The aim is a crystal with an ionisation energy of 5.346 eV, within 0.040 eV, chosen from 10 films that contain selenium. Candidates are calculated one by one with PBEsol+D3(BJ) in GPAW. I should add that the structures themselves were relaxed earlier with PBEsol, not with the method used for these values.

The table below lists the band gap of every candidate, taken from earlier calculations.

| candidate | crystal structure | film | band gap (eV) |
|---|---|---|---|
| InAgSe2(100) | P4/nmm | 7.9 Å | 0.2 |
| ZnCdSeS(11-20) | R3m | 8.1 Å | 1.7 |
| SnSeS(110) | – | 8 Å, S at the surface | 0.7 |
| Cd2As2SeO6(110) | – | 11 Å, Se at the surface | 1.6 |
| LiInSe2(110) | I-42d | 6.3 Å | 1.8 |
| ZnBe3Cd2Te3Se3(10-10) | P31m | 18.3 Å | 1.6 |
| MgCdSe2(110) | Pmn2_1 | 7.6 Å | 1.0 |
| InCuSe2(110) | I-42d | 8.2 Å | 0.7 |
| ZnCd2SeS2(100) | Imm2 | 8.1 Å | 1.7 |
| Sn3TeSe3S2(110) | – | 8 Å, Te at the surface | 0.4 |

Earlier results for films that contain selenium show that those with a larger band gap mostly have a higher ionisation energy. I use this to guide my choice.

To begin, I calculate LiInSe2(110) and obtain an ionisation energy of 5.555 eV. Since the value lies above the target, I choose a crystal with a smaller band gap. This is Cd2As2SeO6(110) (1.6 eV), which gives 6.224 eV. This goes against the rule of thumb: Cd2As2SeO6(110) takes me further from the target. So the band gap is not the whole story, and I keep going. Since the value lies above the target, I choose a crystal with a smaller band gap. This is Sn3TeSe3S2(110) (0.4 eV), which gives 5.386 eV. That meets the target 5.346 eV within the tolerance, so the search ends with this crystal.